Below, the pressure is varied for Cs2SnCl6 (Fm-3m) until its volume per atom lies within 0.200 Å³ of 31.685 Å³. The calculations were done in VASP with r2SCAN. Results can be looked up for the settings 0, 0.5, 1 and 2 GPa, but not for any intermediate setting.

The search begins with a run at 1 GPa. The result is 29.747 Å³.

The value so far is too low. Since pressure lowers the volume per atom, the next run moves to 0 GPa, which gives 31.768 Å³. Since this is within the tolerance, the search is complete.